The search concerned CdCl2 (single layer): at which biaxial strain in its plane would its ionisation energy be 7.929 eV, within 0.005 eV? It was carried out with PBEsol in GPAW. Only the settings -0.8, 0, +0.8 and +1.6 % were open to calculation.

A first run was made at 0 %. It gave 7.895 eV. The value was too low. Since one run alone did not indicate the direction, a second one followed at +0.8 %, giving 7.927 eV. This lay within the tolerance of the target, and the search ended there after two runs.